Among 16 crystals of three elements, we looked for a crystal with an effective electron mass of 0.97 mₑ, within 0.04 mₑ. Each candidate was calculated separately with rSCAN in VASP. For each candidate, the band gap was available from previous calculations. These values are listed here.

```
candidate         band gap (eV)
Al4Sb3As (P-43m)           1.09
HgPbS2 (R-3m)              0.31
Al3Sb2As (I-4m2)           1.28
Cd4HgSe5 (I-4m2)           0.60
NaClO3 (P2_1/m)            5.71
MgPbP2 (I-42d)             0.74
HfSi3O8 (C2/m)             4.11
Al3InO4 (Amm2)             2.43
Cd2HgF6 (P-3m1)            2.52
AlGa2Sb3 (Imm2)            0.82
Si4GeSn (I-4m2)            0.43
Si3GeO8 (C2/m)             4.85
Al4As3P (Amm2)             1.63
CdSnP2 (P-4m2)             0.30
In4AsP3 (Cm)               0.79
LiAlTe2 (I-42d)            2.72
```

We used a trend seen in earlier results for crystals of three elements: a larger band gap mostly went with a larger effective electron mass. Cd4HgSe5 was taken first, and its effective electron mass came out at 0.06 mₑ. That was too low, so a crystal with a larger band gap came next: HfSi3O8, whose band gap was 4.11 eV. It gave 0.97 mₑ. That result matched 0.97 mₑ within the tolerance, so the search stopped after two runs.